The question is at which biaxial strain in the (110) plane the mean nearest-neighbour distance of InAs (zinc blende) reaches 2.637 Å, within 0.001 Å. This can be answered with calculations using GFN1-xTB in tblite 0.8.0. The set of settings is fixed at 0, +0.75, +1.5 and +2.25 %, and runs outside that set are not possible.

I started at 0 %, which gives 2.635 Å. Here it helps to recall that stretching a crystal usually moves its atoms apart. The value is currently too low, so the next run uses +0.75 % and gives 2.637 Å. At +0.75 % the result, 2.637 Å, is close enough to 2.637 Å, so the search ends after two runs.